Which of the crystals of three elements has the wanted basal-plane lattice thermal conductivity at 300 K

Problem: which of 11 crystals of three elements has a basal-plane lattice thermal conductivity at 300 K of 37.83 W/(m K), within 1.00 W/(m K)? I calculate the basal-plane lattice thermal conductivity at 300 K with PBEsol in VASP, one candidate at a time.

The table below shows the transverse speed of sound for every candidate, taken from earlier calculations.

| candidate | structure | transverse speed of sound (km/s) |
|---|---|---|
| Ba3SeS2 | P-3m1 | 2.3 |
| NaCoO2 | R-3m | 4.3 |
| LaClO | P4/nmm | 2.6 |
| ZnCd2Se3 | I-4m2 | 1.8 |
| MgCd2S3 | P3m1 | 2.1 |
| AlIn3P4 | P3m1 | 2.8 |
| TlBiS2 | R-3m | 1.8 |
| CdHgS2 | P-4m2 | 1.6 |
| Al3GaSb4 | I-42m | 2.5 |
| Al3SbP2 | P3m1 | 3.4 |
| Al2InP3 | P3m1 | 3.5 |

I choose using a trend from earlier results for crystals of three elements: where the transverse speed of sound is higher, the basal-plane lattice thermal conductivity at 300 K is mostly higher as well.

I start with AlIn3P4, whose basal-plane lattice thermal conductivity at 300 K comes out as 34.01 W/(m K).

Since that falls short, I pick Al3SbP2, with the higher transverse speed of sound of 3.4 km/s. Its result is 31.28 W/(m K).

The value for Al3SbP2 moved the wrong way. The transverse speed of sound is clearly not the only thing that counts, and I continue. To bring the value up I need a higher transverse speed of sound, so I calculate Al2InP3 (3.5 km/s) and find 37.53 W/(m K).

This crystal meets the requirement, and the search ends.